For FeMo (Cmme), the Fermi velocity depends on the strain along [100] under uniaxial stress. We look for the setting that gives 4.383 ×10⁵ m/s, within 0.007 ×10⁵ m/s, using PBE in GPAW. Before these calculations, each structure had been relaxed with PBEsol. Runs can only be made at -1, 0, +1 and +2 %.

The search begins at 0 %, and this run gives 4.435 ×10⁵ m/s. That is too high. One run does not show which way to go, so a second run follows at +2 %. It gives 4.334 ×10⁵ m/s.

Drawing a straight line through the last two results, we expect the target near +1.0 %. We run at +1 %, the closest setting available, and obtain 4.387 ×10⁵ m/s. That value is near enough to the target, so we stop after three runs.